Using BLYP in SIESTA 5.4.2, I look for the biaxial strain in the (010) plane at which the band gap of Si2GeSnO8 (Imm2) equals 3.095 eV, within 0.060 eV. All calculations start from structures relaxed with another method, PBEsol. You can choose among -2, -1, 0, +1 and +2 %, since these are the settings at which runs can be done.

I start at 0 % and get 2.541 eV. The result falls short of the target, and a single run gives no direction. I therefore try -2 %, which yields 3.128 eV. The result lies within the tolerance, so I am done after two runs.